The aim is to find the pressure at which the density of Au (fcc) reaches 19.49 g/cm³, within 0.03 g/cm³. This is determined by calculations with MS2 in VASP 6.6.1. Runs are restricted to the settings 0, 1.5, 3, 4.5 and 6 GPa.

The search begins at 0 GPa, where the result is 19.34 g/cm³. At this stage the result was too low. It is known that pressure raises the density. Accordingly, the search moved to 1.5 GPa, where the calculated value was 19.50 g/cm³. This satisfies the tolerance. In total the search comprised two runs.